# Finding the biaxial strain in the (001) plane at which Zr3HfO8 (P-4m2) reaches a wanted volume per atom

This search targets a volume per atom of 11.22 Å³ (within 0.03 Å³) for Zr3HfO8 (P-4m2), varying the biaxial strain in the (001) plane. All runs use PBE in Quantum ESPRESSO. Runs can be performed at -1.5, -0.75, 0, +0.75 and +1.5 %, but not at any intermediate setting.

Starting at 0 %, we obtain 11.49 Å³. Because stretching a crystal usually gives it more volume, a value that is too high points toward -0.75 %. That run gives 11.36 Å³. The last two runs suggest, on a straight line, a setting of about -1.56 %. We use -1.5 % and get 11.23 Å³. That result meets the target of 11.22 Å³ within the tolerance, and we stop after three runs.